The biaxial strain in the (001) plane is sought at which GeSnO4 (Cmmm) has a minimum direct gap of 0.91 eV, within 0.01 eV, using calculations with PBE in FLEUR MaX-R8.1. The geometries come from an earlier relaxation with PBEsol. Runs could be performed at -0.5, 0, +0.5 and +1 % and at no other settings.

At 0 %, the first run yields 1.01 eV.

With the value too high and only one run so far, a second run at −0.5 % is needed. It yields 1.06 eV.

A straight line through the last two runs reaches the target at about +1.00 %. The nearest available setting, +1 %, gives 0.92 eV.

This lies within the tolerance, and the search ends after three runs.